Here we search among 14 crystals that contain hafnium for a formation energy of −1.12 eV/atom. A result within 0.10 eV/atom counts as a match. We calculate the candidates one after another with PBEsol in VASP. For each candidate, the mean atomic mass is already available. The table below lists it.

| candidate | mean atomic mass (u) |
|---|---|
| HfGa (WC type) | 124.1 |
| ZrHfTi2O8 (P422) | 41.1 |
| HfV3O8 (P2/m) | 38.3 |
| Hf2Si3Ge5 (I-4m2) | 80.4 |
| ZrHfSe4 (I4_1/a) | 97.6 |
| HfSnSe (P4/nmm) | 125.4 |
| Y3Hf3CoHg2 (Amm2) | 140.3 |
| HfNbWN3 (Imm2) | 82.9 |
| HfTi2O6 (I4/mmm) | 41.1 |
| ZrHf3Pb4O12 (I4mm) | 82.4 |
| HfMoC2 (R-3m) | 74.6 |
| BaZrHfPbO6 (I-4) | 71.0 |
| ZrHf2SnO8 (Pmmm) | 57.9 |
| Zr2HfC3 (P-3m1) | 66.2 |

Let us use what is already known about crystals that contain hafnium. For these crystals, earlier results show that a higher mean atomic mass mostly comes with a higher formation energy, and this helps us decide which candidate to try. First we take ZrHf3Pb4O12, for which the formation energy is −2.63 eV/atom. Too low, so next comes HfGa with a higher mean atomic mass of 124.1 u, giving −0.28 eV/atom. The last two results define a straight line, and that line meets the target at a mean atomic mass of about 109.2 u. Of the remaining candidates, ZrHfSe4, with 97.6 u, is the best match. It gives −1.08 eV/atom. This lies close enough to −1.12 eV/atom, so the search ends with this crystal after three runs.